Here the task is to find, among 10 crystals of space group Pm that contain nitrogen, a crystal whose band gap is 4.059 eV, with a tolerance of 0.100 eV. Each candidate is calculated separately with PBE0, running VASP. The geometries used here come from an earlier relaxation with PBEsol, which is a different method.

The following table gives the mean atomic mass of the candidates, which is known beforehand.

```
candidate   mean atomic mass (u)
Ge2SiN4                    32.77
SiGe4SnN8                  39.24
YMgGaSnN4                  44.71
SiGe3Sn2N8                 42.53
AlGaInB5N8                 23.60
Sc3BN4                     25.21
MgScGaSnN4                 39.22
ZrSi4GeN8                  27.73
ZrSi2N4                    29.06
In3BN4                     51.41
```

Earlier results tell me that, for crystals of space group Pm that contain nitrogen, the band gap mostly goes down when the mean atomic mass goes up. This guides which candidate I try next. The first candidate is MgScGaSnN4. It gives 3.181 eV. Since the value lies below the target, I choose a crystal with a lower mean atomic mass. This is ZrSi2N4 (29.06 u), which gives 4.035 eV. That is within the tolerance, so this is the crystal I was looking for.